At what pressure does the mean nearest-neighbour distance of Pt (fcc) reach 2.7792 Å, within 0.0020 Å? Calculations with r2SCAN in VASP answer this. Runs are available only at 0, 3, 6 and 12 GPa.

At 0 GPa, the first result is 2.7884 Å. A value that is too high calls for a change of setting. It is known that pressure usually brings the atoms closer together. This points to 6 GPa. With 6 GPa, the value is 2.7692 Å.

By a straight line through the last two results, the target lies at about 2.9 GPa. 3 GPa is the nearest setting that can be used. It gives 2.7785 Å. The search ends here, after three runs. The result is within the tolerance.